**Picking one crystal from crystals of space group I-42m by its volume per atom**

Target: a volume per atom of 24.68 Å³, within 0.50 Å³, among 10 crystals of space group I-42m. Calculations run one candidate at a time, with PBEsol in GPAW. For guidance, the known mean atomic mass of all candidates:

| candidate | mean atomic mass (u) |
|---|---|
| FeAg2SnS4 | 65 |
| In4SbAs3 | 101 |
| In2CdGeP4 | 67 |
| Na2SrGeS4 | 42 |
| In2CdGeAs4 | 89 |
| In2CdGeSb4 | 113 |
| KScZr2O6 | 36 |
| In2CdGeBi4 | 156 |
| ZrHf2SnS8 | 69 |
| Zn2InAgSe4 | 84 |

Earlier results for crystals of space group I-42m show that those with a higher mean atomic mass mostly have a larger volume per atom. This guides the choice.

First candidate: In2CdGeAs4, with a volume per atom of 26.50 Å³. Since the value is too high, Zn2InAgSe4 is tried next for its lower mean atomic mass of 84 u. It gives 24.68 Å³. That matches the target of 24.68 Å³ within the tolerance. Search done after two runs.